Which of the films that contain germanium reaches a chosen ionisation energy

This section searches 9 films that contain germanium for an ionisation energy of 7.9 eV, with a tolerance of 0.1 eV. We compute the ionisation energy of one candidate after another with RPBE in VASP. The geometries rest on PBEsol, with which we relax each crystal before the calculations reported here. The following table gives, for every candidate, the band gap known from earlier calculations.

```
candidate,crystal structure,film,band gap (eV)
Si3Ge(11-20),R3m,"5.8 Å, H-capped",1.54
Ge2SeS(010),Cm,9.6 Å,0.60
Hf3Ge2O10(001),–,"8 Å, Ge at the surface",2.67
Ge3Sn(11-20),R3m,"8.3 Å, H-capped",0.84
SiGeSn2(11-20),R3m,"4.3 Å, H-capped",1.80
PtGeO3(010),Cc,17.6 Å,0.45
MgTiAu2Ge2(11-20),R3m,4.3 Å,0.23
SiGeO4(001),P2_1,7.0 Å,2.85
Ca4SiGe(101),P4/mmm,16.4 Å,0.62
```

For films that contain germanium, previous results indicate that band gap and ionisation energy mostly rise together, so that a larger band gap points to a higher ionisation energy. This serves as a guide in the search. For Si3Ge(11-20), our first candidate, the calculation yields 4.8 eV. We are below the target and move to SiGeO4(001), whose band gap of 2.85 eV is larger. This gives 7.9 eV. This crystal matches the target 7.9 eV and ends the search after two runs.